### Setting the ionisation energy of SiGe2Sn (I-42d) by way of the thickness of a hydrogen-capped film with (110) faces

The target for SiGe2Sn (I-42d) is an ionisation energy of 4.49 eV, within 0.02 eV. The setting to find is the thickness of a hydrogen-capped film with (110) faces, and PBEsol calculations in SIESTA 5.4.2 are used for it. The available settings are 4.1, 6.2, 8.2 and 10.3 Å, and no others.

The search begins at 10.3 Å, with a result of 4.42 eV.
We started at the end of the range, and the result came out too low. That leaves settings on one side only. Next is 6.2 Å, which gives 4.63 eV.
The target lies between the results at 6.2 Å and 10.3 Å, so the next run is at 8.2 Å. It gives 4.49 eV.
Close enough to the target of 4.49 eV. The search ends after three runs.